Finding the biaxial strain in the (0001) plane that gives ScTiAlBiO6 (R3) a chosen volume per atom

At what biaxial strain in the (0001) plane does the volume per atom of ScTiAlBiO6 (R3) come to 11.859 Å³, within 0.020 Å³? Calculations with CHGNet 0.3.0 in the chgnet package answer this. The available settings are limited to -1.6, -0.8, 0, +0.8 and +1.6 %.

The first run, at 0 %, gives 11.785 Å³.

Our current value is too low, and stretching a crystal usually gives it more volume. The search therefore moves to +0.8 %, which gives 11.867 Å³. The search is complete after two runs. The setting +0.8 % gives 11.867 Å³, which meets the target of 11.859 Å³.